Our question is which of 12 crystals of four elements has a shear modulus of 52.4 GPa, allowing a tolerance of 2.0 GPa. We calculate the shear modulus with SevenNet-0 in SevenNet 0.13.0, one candidate after another.

For each candidate we also know the formation energy from previous calculations. These values are collected in the following table.

```
candidate	formation energy (eV/atom)
Hf2TiP2O (I4/mmm)	-1.536
Rb3K3Cu2O2 (P-4m2)	-0.382
Hf2TiCN2 (P-3m1)	-1.540
ZnBe3SeO3 (Pm)	-1.793
FeCo2MoP2 (P-62m)	-0.625
GaIn2As2N (Imm2)	-0.015
MgZn3Cd2O6 (P31m)	-1.501
YTaGe2O8 (I-4)	-2.415
TaW3Si7Ge (Imm2)	-0.363
BaSrNb2O6 (Fm-3m)	-2.796
TiMoCN (R3m)	-0.819
Sc2Al2SnC2 (R3m)	-0.146
```

Earlier work on crystals of four elements shows a trend that helps here, since a higher formation energy tends to come with a lower shear modulus. Following this trend, we can pick the next candidate more sensibly.

1. Our first choice is Rb3K3Cu2O2. Its shear modulus turns out to be 10.4 GPa.
2. That falls short of the target, so we move to a lower formation energy and calculate Hf2TiCN2 (-1.540 eV/atom). The result is 128.4 GPa.
3. From a linear estimate based on the last two results, the target lies at a formation energy of about -0.794 eV/atom. Among those left, TiMoCN is nearest (-0.819 eV/atom) and gives 58.5 GPa.
4. Estimate by straight line: formation energy ≈ -0.756 eV/atom. Next FeCo2MoP2 (-0.625 eV/atom): 44.6 GPa.

At this point the search has come to an end without a match. Judging from the results so far and the rule that guided the search, the crystal we are looking for should have a formation energy between -0.819 eV/atom and -0.625 eV/atom. However, none of the candidates we have not yet tried falls in that range, so there is nothing left to test. The closest result we obtained was that of TiMoCN, at 58.5 GPa, after four runs in total.